Among 11 crystals that contain calcium, one is sought whose formation energy equals -1.711 eV/atom within 0.100 eV/atom. The candidates are calculated one after the other with r2SCAN in VASP. The values of mean nearest-neighbour distance from earlier calculations are collected in the following table.

```
candidate    structure  mean nearest-neighbour distance (Å)
CaCdPt2        Heusler                               2.9043
BaCaZrTiO6        P4mm                               2.0934
CaMoPb2O6        Fm-3m                               2.1419
CaCo2O4           Pnma                               1.9711
CaLi2SiO4        I-42m                               1.8129
Ca2ScVO6        P4/mmm                               2.0477
CaCuP            P-62m                               2.6611
Ba3CaRu2Se9      P-3m1                               2.6946
CaGeSn2O6       P4/mmm                               2.1737
CaHf2PbO6         Amm2                               2.1246
Ca2SnPCl3       P4/mmm                               2.8460
```

The choice is guided by earlier results for crystals that contain calcium: where the mean nearest-neighbour distance is larger, the formation energy is mostly higher as well.

For CaHf2PbO6, the first candidate, the calculation gives -3.260 eV/atom. The result lies below the target. The next choice is therefore Ba3CaRu2Se9, whose mean nearest-neighbour distance of 2.6946 Å is larger. Its result is -1.107 eV/atom. The last two results suggest, by a linear estimate, a mean nearest-neighbour distance of about 2.5347 Å. CaCuP is closest among those left, at 2.6611 Å. It yields -0.843 eV/atom. The result for CaCuP moved away from the target, contrary to the rule of thumb. The mean nearest-neighbour distance is therefore not all that determines the result. The search continues. Since the value is too high, a candidate with a smaller mean nearest-neighbour distance is chosen, namely CaGeSn2O6 (2.1737 Å). The calculation gives -1.731 eV/atom. As this agrees with the target value of -1.711 eV/atom within the tolerance, this crystal is the one sought.